We sought the biaxial strain in the (100) plane at which the density of ZrTiO4 (Cmmm) reaches 4.86 g/cm³, within 0.01 g/cm³, using SevenNet-0+D3(BJ) calculations in SevenNet 0.13.0. Runs are available at -2.4, -1.6, -0.8 and 0 % and at no other settings.

The first run, at 0 %, gives 4.75 g/cm³. Because stretching a crystal usually lowers its density, a result that is too low points towards -1.6 %. The calculation at that setting gives 4.87 g/cm³.

As this falls within the tolerance, the search stops, having taken two runs in total. An interpolation of the results places the exact target of 4.86 g/cm³ at about -1.467 %.